Crystals that contain indium with a chosen maximum zone-centre phonon frequency without LO shift

Question: which of 10 crystals that contain indium has a maximum zone-centre phonon frequency without LO shift of 676.39 cm⁻¹, within 30.00 cm⁻¹? The maximum zone-centre phonon frequency without LO shift is calculated with PBE in VASP 6.6.1, one candidate at a time.

The table gives the mean atomic mass, known for all candidates.

| candidate | mean atomic mass (u) |
|---|---|
| AlInBi2 (P3m1) | 139.9 |
| In2SiGeO7 (Cm) | 40.2 |
| Al3InN4 (P-43m) | 31.5 |
| In2AsN (Pmn2_1) | 79.6 |
| Sc2GaInO6 (R3) | 37.0 |
| ScInSi2O7 (C2) | 29.8 |
| GaInCu2O4 (P-6m2) | 47.0 |
| Al2In3As2P3 (R3m) | 64.1 |
| In2BSb2As (P3m1) | 93.1 |
| LiIn (Fd-3m) | 60.9 |

Among crystals that contain indium, earlier results link the two properties. When the mean atomic mass is higher, the maximum zone-centre phonon frequency without LO shift is mostly lower. The choice follows this. First candidate: ScInSi2O7, giving 1107.22 cm⁻¹. Too high. Next comes a crystal with a higher mean atomic mass, In2AsN (79.6 u). Result: 452.48 cm⁻¹. Linear estimate from the last two results: a mean atomic mass of about 62.6 u. The nearest remaining candidate is Al2In3As2P3 (64.1 u). Result: 419.22 cm⁻¹. For Al2In3As2P3 the value went the wrong way. The rule of thumb failed here. The mean atomic mass is not the only factor. The search continues. Since the result is too low, the next candidate has a lower mean atomic mass. This is Al3InN4, with 31.5 u. Its result: 663.90 cm⁻¹. This is the crystal that was sought.